# Adjusting share of In replaced by Al to reach a chosen density in InO (I4/mmm)

Goal for InO (I4/mmm): find the share of In replaced by Al that gives a density of 6.1 g/cm³, to within 0.2 g/cm³. Runs are done in VASP 6.6.1 at the HSE06 level. Calculations are limited to 0, 25, 50, 75 and 100 %.

The first setting tried is 100 %, which gives 2.8 g/cm³. With the first run at the end of the range and the result too low, the search can only go one way. 50 % comes next and gives 4.8 g/cm³. On a linear estimate the target lies at about 18 %. The closest setting that can be run is 25 %: 5.4 g/cm³. The step helped but fell short. Next is 0 %, with 6.0 g/cm³. That is within the tolerance of the target, so the search stops here.